## Finding the biaxial strain in its plane that gives CoCl2 (single layer) a chosen ionisation energy

We want the ionisation energy of CoCl2 (single layer) at 6.991 eV, within 0.010 eV. Calculations with r2SCAN in the unnamed plane-wave code tell us which biaxial strain in its plane achieves this. Runs are available at 0, +1.2, +2.4 and +3.6 % and at no other setting, so the answer must be one of these.

We begin at 0 %, which gives 6.915 eV. Our first choice is the setting at one end of the range, and the result is too low. Only one side is left to search. We continue with +2.4 %, which gives 7.056 eV. A straight line through the last two runs reaches the target at about +1.3 %. The nearest available setting is +1.2 %, which gives 6.989 eV. This result meets the target within the tolerance, and the search ends.